**Locating a crystal of a given effective electron mass among crystals that contain tin**

The study searches 12 crystals that contain tin for one with an effective electron mass of 0.668 mₑ, within 0.030 mₑ. We compute the effective electron mass for one candidate after another, using r2SCAN in VASP.

Earlier calculations give the band gap of each candidate, as the table lists.

```
candidate                   band gap (eV)
CaMoSnO6 (P312)                       2.4
Si2Sn2Se7S (P1)                       2.0
TiSnS4 (Imma)                         0.3
SnSeS (Cc)                            1.9
RbSnBr3 (cubic perovskite)            0.6
Zn2Cd2SnTe5 (Cm)                      1.3
Hf2GeSnO8 (Pmmm)                      2.6
Si2Ge3SnC6 (Cm)                       1.4
BaHf2SnO6 (Pmm2)                      3.6
KLaZrSnO6 (I-4)                       4.5
ZnSnAs2 (I-42d)                       0.3
K2SnO3 (Pnma)                         2.9
```

Among crystals that contain tin, a larger band gap mostly goes with a larger effective electron mass, according to earlier results. The search uses this to pick the next candidate. For Hf2GeSnO8, the first candidate, we obtain an effective electron mass of 0.394 mₑ. Since the value lies below the target, we choose a larger band gap and calculate BaHf2SnO6 (3.6 eV), which gives 0.885 mₑ. A linear estimate from the last two results suggests a band gap of about 3.2 eV. Among those left, K2SnO3 is nearest, at 2.9 eV. Its result is 0.436 mₑ. The search rule, applied to the results so far, puts the band gap of the wanted crystal between 2.9 eV and 3.6 eV. No remaining candidate has a band gap in that window, so the screening stops here. The nearest value comes from BaHf2SnO6, with 0.885 mₑ.